To answer at which biaxial strain in the (100) plane the density of GaCd2CuS4 (I-42m) reaches 4.459 g/cm³ within 0.008 g/cm³, runs with PBE in CP2K are carried out. Only the settings -3.6, -2.4, -1.2 and 0 % were available for the runs.

At -3.6 %, the first run yields 4.565 g/cm³. It is known that stretching a crystal usually lowers its density. With the present value too high, the next run therefore uses -2.4 %, which yields 4.520 g/cm³. A straight line through the last two runs reaches the target at about -0.8 %. The nearest available setting is -1.2 %, and it gives 4.479 g/cm³. Moving on in the same direction, the next run is at 0 % and gives 4.440 g/cm³. The search ends without a match. Between -1.2 % and 0 %, which are neighbours among the available settings, the result passes the target of 4.459 g/cm³, yet both values stay outside the tolerance. Of the two, 0 % comes closest, at 4.440 g/cm³, and linear interpolation places the target near -0.6 %.